Screening of crystals of space group Cm for a chosen value of the minimum direct gap

Using SIESTA 5.4.2 at the WC level, I search 15 crystals of space group Cm for a minimum direct gap of 0.8 eV, with a tolerance of 0.1 eV, calculating one candidate at a time. Before these calculations, I relaxed the crystal structures with a different method, PBEsol. Each candidate's mean atomic mass is known in advance, as listed in the following table.

```
candidate,mean atomic mass (u)
LaAs3O8,40.97
Cd2Sn2SeS3,79.67
Si4GeSn,50.61
Ba3TiAl2O8,45.84
Ge2Bi2Te4Se,128.07
AlGaInN3,42.26
Mg4Pb4SeS7,76.84
Sc2SiGeO7,27.51
Mg2GeSnO6,33.59
BiSbTe2Se2,123.98
ZrTi2Pb3O9,63.50
Al2SiGeO7,24.24
ZnCd3Se3S,83.95
Ga2SiGeO7,32.01
CdGe2SnN4,54.05
```

In earlier results for crystals of space group Cm, candidates with a higher mean atomic mass mostly showed a smaller minimum direct gap. I choose the next candidate accordingly.

1. The first candidate is Ge2Bi2Te4Se, for which I obtain 0.3 eV.
2. The result falls short of the target. I therefore choose BiSbTe2Se2, whose mean atomic mass is lower at 123.98 u, and obtain 0.4 eV.
3. The value lies below the target, so I select ZnCd3Se3S, with a lower mean atomic mass of 83.95 u. I find 0.8 eV.

ZnCd3Se3S reaches the target with 0.8 eV, after three runs in total.